**Screening of films with (100) faces for a prescribed ionisation energy**

The question is which of 8 films with (100) faces has an ionisation energy equal to 7.3 eV to within 0.1 eV. Candidates are calculated one after another with r2SCAN, using VASP 6.6.1. Atomic positions and cell parameters were taken from a preceding PBEsol relaxation. The band gap of each candidate, known from earlier calculations, is listed below.

```
candidate,crystal structure,film,band gap (eV)
SnO2(100),P4_2/mnm,4.8 Å,2.24
Zn3Hg3Te2Se4(100),–,"11 Å, Te at the surface",0.79
ZnNiAs2Te2(100),Pmn2_1,4.3 Å,0.69
CdPb3Te4(100),C2/m,21.9 Å,0.80
AlGaInN3(100),C2/m,22.5 Å,0.30
SiGe(100),Iba2,"10.2 Å, H-capped",0.26
Te8Se(100),C2,14.8 Å,0.66
AlB2N3(100),I-4m2,8.1 Å,1.80
```

Selection rule, valid for films with (100) faces: a larger band gap mostly indicates a higher ionisation energy, according to earlier results. The first candidate is CdPb3Te4(100). Its ionisation energy is 4.2 eV. Below target. Selecting a larger band gap: SnO2(100), band gap 2.24 eV, result 8.4 eV. The two most recent results, on a straight line, reach the target at a band gap of approximately 1.86 eV. Calculated next: AlB2N3(100) (1.80 eV), with 5.6 eV. The search ends here without a candidate. According to the rule that guided it and the values computed so far, the wanted crystal would have a band gap from 1.80 eV to 2.24 eV, and none of the candidates not yet computed lies in that interval. Of the crystals computed, SnO2(100) came closest, at 8.4 eV.